## Locating a crystal with a given ionisation energy among films that contain tin

Which of 11 films that contain tin has an ionisation energy of 4.96 eV, within 0.06 eV? This is found by calculations with HSE06 in VASP, one candidate at a time. A separate method, PBEsol, was used earlier to relax the structures. Earlier work provides band gap for each candidate, as listed in the following table.

```
candidate          crystal structure                    film  band gap (eV)
Ge4SnTe4S(11-20)                 R3m                   8.4 Å          1.086
Si3Ge2Sn(11-20)                 P3m1         4.0 Å, H-capped          2.758
Sn3Te2Se(10-10)                P-3m1                  15.1 Å          0.333
Ti3Sn3Se2S10(110)                  –  8 Å, Se at the surface          1.324
GeSnTeS(11-20)                   R3m                   6.2 Å          0.665
SnSe(001)                  rock salt                   8.9 Å          0.531
GeSnTeSe(010)                     Cm                  10.4 Å          0.832
SnPbTe2(11-20)                  R-3m                   4.5 Å          1.333
Sn3N4(0001)                   P6_3/m                   6.9 Å          0.938
SnS(010)                        Pnma                   8.0 Å          1.685
GeSn(110)                zinc blende         4.3 Å, H-capped          2.258
```

The choice is guided by earlier results for films that contain tin. In these, a larger band gap mostly went with a higher ionisation energy.

The search begins with Ti3Sn3Se2S10(110). It gives 6.55 eV.

This is too high. So a crystal with a smaller band gap is taken next: Sn3Te2Se(10-10), with 0.333 eV. It gives 4.39 eV.

The last two results are joined by a straight line. It meets the target near a band gap of 0.595 eV. So SnSe(001) is taken, at 0.531 eV, and gives 4.17 eV.

For SnSe(001), the value moved the wrong way. The band gap is therefore not the only factor. The search goes on. To bring the value up toward the target, we take Ge4SnTe4S(11-20), with a larger band gap of 1.086 eV. Its result is 4.93 eV.

This crystal is accordingly the one looked for, and no further crystals are examined.